Change in volume per atom of SrYGaO4 (I4mm) as a function of pressure

This search determines the pressure that brings the change in volume per atom of SrYGaO4 (I4mm) to -2.4 % (tolerance 0.3 %). Each run is a PET-MAD-S 1.6 calculation in UPET. Runs are available only at 4, 8, 12 and 16 GPa.

At 16 GPa, the starting point, the result is -8.2 %. With the first run at an end of the range and its result too low, the remaining candidates lie on one side. 12 GPa is run next and gives -6.5 %.

A straight line through the last two runs reaches the target at about 2.4 GPa. The nearest available setting, 4 GPa, gives -2.4 %. The value falls inside the tolerance, and the search ends here.